Target: an in-plane stress of -0.583 GPa for ZnS (P6_3mc), within 0.100 GPa. The biaxial strain in the (10-10) plane is varied, and each run is calculated with PET-MAD-S 1.6 in UPET. Only the settings -1, -0.5, +0.5 and +1 % are accessible to the calculations.

The first run, at +0.5 %, gives 0.704 GPa. Because more stretching needs more tensile stress, a value that is too high points to the next setting, -0.5 %. It gives -0.642 GPa. With the target of -0.583 GPa met within tolerance, no further run is needed. The search took two runs. Interpolation between the runs places exactly -0.583 GPa at about -0.456 %.